For BeSe (zinc blende), the aim was to find the biaxial strain in the (111) plane at which the mean nearest-neighbour distance reaches 2.1698 Å, to within 0.0020 Å. The calculations were made with PET-OMat-S+D3(BJ) in UPET 0.3.1. Only the settings -3, -2, -1 and 0 % can be run, and no values in between.

At 0 %, the first calculation gave 2.2126 Å. With the result too high, I relied on the fact that stretching a crystal usually moves its atoms apart. That points towards -1 %, which gave 2.1978 Å. A linear estimate from the last two runs places the target at about -2.9 %. I ran the nearest available setting, -3 %, and obtained 2.1692 Å. With this result the target is met within the tolerance, after three runs.

I have collected all of these runs in the following table, in chronological order.

```
strain (%),mean nearest-neighbour distance (Å)
0,2.2126
-1,2.1978
-3,2.1692
```